Finding the thickness of a film with (0001) faces that gives VSi2 (P6_422) a target surface energy

The goal is the thickness of a film with (0001) faces that brings the surface energy of VSi2 (P6_422) to 2.053 J/m², within 0.004 J/m². We calculate with PBE in GPAW 26.7.0. A run is possible at 4.2, 6.4, 8.5 and 10.6 Å, and at no setting in between or beyond.

We start at 8.5 Å and obtain 2.129 J/m². The value lies above the target. A single run cannot tell the direction, so we try 4.2 Å next and obtain 2.055 J/m². The result is close enough to the target, and no further run is needed.